We have 10 films that contain indium and want the one whose surface energy is 0.701 J/m², give or take 0.030 J/m². Each candidate is calculated separately with r2SCAN in VASP. For each candidate, the mean nearest-neighbour distance is known from earlier work. The table lists them.

| candidate | crystal structure | film | mean nearest-neighbour distance (Å) |
|---|---|---|---|
| GaInSbP(11-20) | P3m1 | 6.3 Å | 2.49 |
| In4CdP4Se(11-20) | R3m | 8.4 Å | 2.52 |
| InAlSb2(11-20) | R3m | 4.5 Å | 2.67 |
| Ga3In2As5(010) | Cm | 4.1 Å | 2.44 |
| AlInP2(110) | I-42d | 4.0 Å | 2.34 |
| In3AsP2(11-20) | P3m1 | 8.4 Å | 2.55 |
| Al3InN4(010) | Cm | 6.4 Å | 1.86 |
| InCd2CuS4(100) | I-42m | 11.3 Å | 2.39 |
| Al4InSb4P(100) | I-4 | 14.4 Å | 2.57 |
| YSc2InN4(100) | I4/mmm | 9.3 Å | 2.24 |

What helps in picking candidates is that, for films that contain indium, earlier results mostly pair a larger mean nearest-neighbour distance with a lower surface energy.

1. Starting with In3AsP2(11-20), the result is 0.644 J/m².
2. To bring the value up, the next candidate needs a smaller mean nearest-neighbour distance. That is In4CdP4Se(11-20), with 2.52 Å, which gives 0.632 J/m².
3. That goes against the rule of thumb: In4CdP4Se(11-20) is further from the target, so the mean nearest-neighbour distance alone doesn't decide it. To bring the value up, the next candidate needs a smaller mean nearest-neighbour distance. That is GaInSbP(11-20), with 2.49 Å, which gives 0.343 J/m².
4. Contrary to the rule of thumb, GaInSbP(11-20) ends up further from the target, so other things besides the mean nearest-neighbour distance matter. To bring the value up, the next candidate needs a smaller mean nearest-neighbour distance. That is AlInP2(110), with 2.34 Å, which gives 0.715 J/m².

So this crystal is the one, found after four runs.